The task is to determine the pressure that brings the volume per atom of V2ZnO6 (C2) to 9.816 Å³ within 0.100 Å³. All runs use PBEsol in GPAW. Calculations can be carried out for 0, 5, 10, 15 and 20 GPa only, and at no other setting.

The first run, at 0 GPa, gives 13.222 Å³. The current value is too high. Since pressure lowers the volume per atom, the next run uses 10 GPa. It gives 10.042 Å³.

Continuing in the same direction, the run at 20 GPa gives 9.522 Å³. By a linear estimate, the target lies at about 14.3 GPa. Running at the nearest available setting, 15 GPa, gives 9.763 Å³. This is within tolerance of the target, and the search ends.